**Selection by bulk modulus within a set of crystals that contain zirconium**

We look for a crystal among 11 crystals that contain zirconium whose bulk modulus is 226.3 GPa, to within 7.0 GPa. Each candidate is calculated in turn, using r2SCAN in the unnamed plane-wave code.

Earlier calculations provide one volume per atom per candidate. The table lists these values.

| candidate | volume per atom (Å³) |
|---|---|
| Zr2HfNbN4 (P-6m2) | 11.56 |
| MgZr2As3Cl (P4/mmm) | 22.19 |
| ZrHfTiGeO8 (I-4) | 10.54 |
| Zr5Sn3 (P6_3/mcm) | 22.77 |
| ZrAg (P4/mmm) | 19.60 |
| Ba2ZrTaO6 (Fm-3m) | 14.28 |
| ZrHfAsC (P4/mmm) | 16.54 |
| ZrHfN2 (P4/mmm) | 11.82 |
| KLaZr2O6 (Fm-3m) | 14.17 |
| Zr2PC (P-3m1) | 15.74 |
| ZrHfSi4 (P-1) | 16.47 |

Earlier results indicate a rule for crystals that contain zirconium. Those with a larger volume per atom mostly show a lower bulk modulus. The search relies on this rule.

The search begins with Ba2ZrTaO6, which gives a bulk modulus of 177.0 GPa.

The result falls short of the target. So we choose ZrHfTiGeO8, whose volume per atom is smaller at 10.54 Å³. Its result is 225.8 GPa.

This matches the target of 226.3 GPa within the tolerance. It is the crystal that was sought.